The goal here is to find the biaxial strain in the (010) plane at which Na2CaSnO4 (C2/m) has an in-plane stress of -2.878 GPa, within 0.300 GPa. We answer this with PET-OMAD-S, using UPET. The runs can only be made at the following settings: -1.6, -0.8, +0.8 and +1.6 %.

The first run, at +0.8 %, gives 1.278 GPa. At this point the value is too high. It is known that more stretching needs more tensile stress, so the search moves to -1.6 %. The result there is -2.846 GPa. That is close enough to -2.878 GPa, and no further runs are needed.